**Finding the pressure that gives Lu4Ti3O12 (R-3) a chosen lattice parameter a**

Calculations with MACE-MPA-0, run in MACE 0.3.16, can tell us at which pressure the lattice parameter a of Lu4Ti3O12 (R-3) comes to 5.363 Å, within a tolerance of 0.003 Å. The calculations can only be carried out at a fixed set of settings, namely 0, 4, 8 and 16 GPa.

At 0 GPa, the starting point, the result is 5.393 Å. It is known that pressure usually shortens the lattice parameters. Because the result obtained so far is too high, the next run uses 8 GPa, and it yields 5.362 Å. This result is within the tolerance, which brings the search to an end. If we interpolate between the runs, the setting for exactly 5.363 Å comes out at about 7.74 GPa.